Among 9 crystals that contain nitrogen, which has an effective electron mass of 0.336 mₑ, within 0.010 mₑ? To find out, we calculated the effective electron mass of one candidate at a time with r2SCAN in VASP 6.6.1. For each candidate, the minimum direct gap is already known from earlier calculations, as listed below.

```
candidate            minimum direct gap (eV)
ScInN2 (R3m)                             1.7
YSc8Ga2InN12 (C2/m)                      0.9
ZnSiN2 (R-3m)                            3.4
Pt2PN3 (P2_1)                            0.6
Si5GeN8 (R-3m)                           3.0
AlGaIn2N4 (Pm)                           1.0
Sc3Ga2InN6 (C2)                          2.2
GaH3NF3 (Aem2)                           6.4
Hf2GeN4 (P-3m1)                          0.9
```

In earlier results for crystals that contain nitrogen, the minimum direct gap and the effective electron mass mostly rise together, so that a larger minimum direct gap goes with a larger effective electron mass. We use this to pick candidates.

The first candidate is ScInN2, whose effective electron mass comes out as 0.215 mₑ.

The value lies below the target. A crystal with a larger minimum direct gap is therefore next: ZnSiN2, whose minimum direct gap is 3.4 eV. It gives 0.424 mₑ.

A linear estimate from the last two results places the target near a minimum direct gap of 2.7 eV. The closest remaining candidate is Si5GeN8, at 3.0 eV, which gives 0.333 mₑ.

This crystal is the one we were looking for, and the search ends here.